### Screening films with (10-10) faces that contain oxygen by work function

Which of 9 films with (10-10) faces that contain oxygen has a work function of 3.22 eV, to within 0.08 eV? We calculate the work function one candidate at a time with PBE in Quantum ESPRESSO 7.5.

Here are the mean nearest-neighbour distances of the candidates, from calculations done before.

| candidate | crystal structure | film | mean nearest-neighbour distance (Å) |
|---|---|---|---|
| Nb2CO(10-10) | R-3m | 4.6 Å | 2.0605 |
| Ti3GeO2(10-10) | – | 10 Å, Ge at the surface | 2.1229 |
| InCuO2(10-10) | R-3m | 5.8 Å | 1.8788 |
| LiAlO2(10-10) | R-3m | 8.2 Å | 1.8737 |
| Hf2CO(10-10) | R-3m | 4.7 Å | 2.1287 |
| Zr2CO(10-10) | R-3m | 3.8 Å | 2.1724 |
| Ti3CoO2(10-10) | – | 10 Å, Co at the surface | 2.0919 |
| Ti3AgO2(10-10) | – | 10 Å, Ag at the surface | 2.1045 |
| Ti2O(10-10) | CdI2 type | 12.9 Å | 2.0935 |

The choice is guided by a trend seen in earlier results for films with (10-10) faces that contain oxygen: a larger mean nearest-neighbour distance mostly means a smaller work function. Our first choice is Ti3CoO2(10-10), with a result of 3.76 eV. The result is above the target. Next is Hf2CO(10-10), with a larger mean nearest-neighbour distance of 2.1287 Å, which gives 3.82 eV. The result for Hf2CO(10-10) moved away from the target, against the rule of thumb. So the mean nearest-neighbour distance is not all that counts. We continue the search. We need a lower value, so we choose Zr2CO(10-10) with its larger mean nearest-neighbour distance of 2.1724 Å. It gives 3.24 eV. This crystal is the one we were looking for.